We searched for the biaxial strain in its plane that brings the work function of LaYTe6 (single layer) to 4.86 eV within 0.01 eV, using PBE in GPAW 26.7.0. Relaxation of the structures was done earlier with PBEsol. We can run at 0, +0.75, +1.5 and +3 % and at no other setting.

The first run, at +1.5 %, gives 5.01 eV. This exceeds the target, but a single run cannot show the direction. At +0.75 %, the second run yields 4.94 eV. A linear estimate from the last two runs puts the target at about −0.11 %, so we run the closest setting, 0 %, and get 4.86 eV. The target, 4.86 eV, is met within tolerance, and the search ends.